The question addressed here is at which share of Re replaced by Fe the entropy at 298 K of TiRe (CsCl type) reaches 24.64 J/(K·mol of atoms), within 0.30 J/(K·mol of atoms). It is answered by PBEsol calculations in VASP. Calculations can be carried out only at 0, 25, 50, 75 and 100 %.

The first run, at 0 %, gives 29.53 J/(K·mol of atoms). The search began at an extreme of the available settings. The value obtained there was too high, which leaves only settings on one side. Of these, 50 % is taken next and gives 27.26 J/(K·mol of atoms).

Since the last step moved towards the target without reaching it, the setting is advanced further, to 75 %, where the value is 25.61 J/(K·mol of atoms). A linear estimate from the last two runs gives about 90 %. Since 100 % is the nearest available setting, it is used next, yielding 24.06 J/(K·mol of atoms). The search ends without a suitable setting. Although 24.64 J/(K·mol of atoms) lies between the results for the adjacent settings 75 % and 100 %, both fall outside the tolerance. The nearer result is that for 100 %, 24.06 J/(K·mol of atoms), and a straight line between the two reaches the target at about 91 %.